At which pressure does the band gap of KNaH4N2 (Pm) reach 2.804 eV, within 0.020 eV? To answer this, we ran r2SCAN calculations in VASP 6.6.1. The available runs cover 0, 1.5, 3 and 4.5 GPa, and nothing in between or beyond.

The search begins at 0 GPa, with a result of 2.380 eV. At the end of the range, the first run gave a value that is too low. That leaves settings on one side only. Next is 3 GPa, which gives 2.691 eV. The last two points, joined by a straight line, hit the target at about 4.1 GPa. At 4.5 GPa, the nearest setting on offer, the result is 2.808 eV. It is within the tolerance, so the search is done after three runs.

To keep track, the runs above are listed again in the table, in the same order in which they were made.

| pressure (GPa) | band gap (eV) |
|---|---|
| 0 | 2.380 |
| 3 | 2.691 |
| 4.5 | 2.808 |